We have 10 crystals that contain niobium and want one whose transverse speed of sound is 2.02 km/s, give or take 0.06 km/s. The transverse speed of sound is calculated with SevenNet-0 in SevenNet, one candidate at a time.

The mean atomic mass is already known for every candidate and is listed below.

| candidate | mean atomic mass (u) |
|---|---|
| Nb3Mo2CN4 (Amm2) | 53.87 |
| NbIr6Mo (P-6m2) | 167.77 |
| ZrHfNb2O8 (C222) | 48.63 |
| TiNb3Ru4 (P4/mmm) | 91.36 |
| TaNb2Al7Cu2 (Cm) | 56.89 |
| TaNbCN (P-6m2) | 74.97 |
| TaNb3Se8 (P2/m) | 90.95 |
| Nb8C7N (P-3m1) | 52.58 |
| Ta2NbCN2 (P3m1) | 82.47 |
| Nb2GeC (R-3m) | 67.61 |

For crystals that contain niobium, past results suggest that a lower transverse speed of sound usually comes with a higher mean atomic mass. We pick candidates with that in mind. We began with ZrHfNb2O8, whose transverse speed of sound comes out at 2.17 km/s. The value is too high, so we went for TaNb2Al7Cu2, which has a higher mean atomic mass of 56.89 u. It gives 2.51 km/s. With TaNb2Al7Cu2, the value went the wrong way. So the mean atomic mass is only part of the picture, and we continue. To bring the value down to the target, we chose a crystal with a higher mean atomic mass, namely Ta2NbCN2 at 82.47 u. The result is 3.28 km/s. The rule of thumb did not hold for Ta2NbCN2, whose result is further from the target. Other factors besides the mean atomic mass play a part, so we keep going. To bring the value down to the target, we chose a crystal with a higher mean atomic mass, namely NbIr6Mo at 167.77 u. The result is 2.00 km/s. This is the one we were looking for, found after four runs.